## Effect of thickness of a film with (0001) faces on the minimum direct gap of Li3Sb (P6_3/mmc)

This section determines, by PBE calculations in Quantum ESPRESSO, the thickness of a film with (0001) faces for which the minimum direct gap of Li3Sb (P6_3/mmc) is 1.55 eV, within 0.02 eV. No settings other than 4.2, 8.3, 12.5 and 16.7 Å are accessible to calculation.

Starting at 4.2 Å, the calculation gives 1.25 eV. The value from the first run was too low, and that run already used an extreme setting. So the search can only go one way. 12.5 Å comes next and gives 1.51 eV. Since the last step moved toward the target without reaching it, the setting is taken further, to 16.7 Å, giving 1.55 eV. This satisfies the tolerance. In total the search comprised three runs.